Biaxial strain in the (0001) plane as a handle on the band gap of ScGe2BiTe5 (P3m1)

At which biaxial strain in the (0001) plane does the band gap of ScGe2BiTe5 (P3m1) come to 0.909 eV, within 0.010 eV? Calculations with evGW0@r2SCAN in VASP answer this. Before these calculations, the structures had been relaxed with another method, r2SCAN+rVV10. You may choose from -3, -2, -1 and 0 %, and no other settings are possible.

The search begins at -1 %, which gives 0.946 eV. With the result above the target and only one run done, the direction is unclear. A run at -3 % gives 0.662 eV. The target lies between the results at -3 % and -1 %, so the next run is at -2 %, between the two. It gives 0.904 eV. Since this is within the tolerance, no further runs are needed. In total the search took three runs. If one interpolates between the runs, 0.909 eV itself falls at about -1.88 %.